Picking one of the crystals that contain zinc by its band gap

The question here is which of 11 crystals that contain zinc has a band gap of 4.095 eV, within 0.100 eV, where the band gap is calculated with LDA+U in Quantum ESPRESSO 7.5 one candidate at a time. These calculations start from structures that had already been relaxed with PBEsol. The mean atomic mass is already known for every candidate and is listed below.

```
candidate   structure  mean atomic mass (u)
ZnBeGaCuS4        I-4                    42
Zn3SeS2          Imm2                    57
MgZnCdO3           Cm                    42
Zn2GaPN4          I-4                    36
ScZnAlO4          R3m                    29
ZnCr2O4      I4_1/amd                    33
MgZnCdO3           P1                    42
MgZnTe2          P3m1                    86
ScZn2PN4          I-4                    33
LiZnPO4           I-4                    24
MgZnO2           R-3m                    30
```

For crystals that contain zinc, earlier results suggest that the mean atomic mass and the band gap mostly move in opposite directions, so those with a higher mean atomic mass tend to have a smaller band gap. This guides the choice. A first calculation for ScZn2PN4 gives a band gap of 2.236 eV. Below target. A candidate with a lower mean atomic mass is taken: LiZnPO4, mean atomic mass = 24 u, giving 4.254 eV. From a straight line through the previous two points, the target should correspond to a mean atomic mass near 25 u. ScZnAlO4, with 29 u, is the closest candidate left and comes out at 2.651 eV. The search ends here without a match. Going by the results so far and the rule that guided the search, the crystal we are after should have a mean atomic mass between 24 u and 29 u, but none of the candidates we have not yet tried falls in that range. The closest result came from LiZnPO4, at 4.254 eV.